At which strain along [11-20] under uniaxial stress does Zn5SeS4 (R3m) reach a band gap of 1.365 eV, within 0.005 eV? We answer that by running PBE calculations in VASP. We can only run it at -2.25, -1.5, -0.75 and 0 %, so those are the settings to pick from.

The first run, at 0 %, gives 1.476 eV. Here the first run already used the outermost setting and landed too high. With only one side left to try, we take −1.5 %, and the result is 1.407 eV. A linear estimate based on the last two runs says about −2.41 %. The nearest setting we have is −2.25 %, giving 1.368 eV. That lands inside the tolerance around the target of 1.365 eV, so we stop.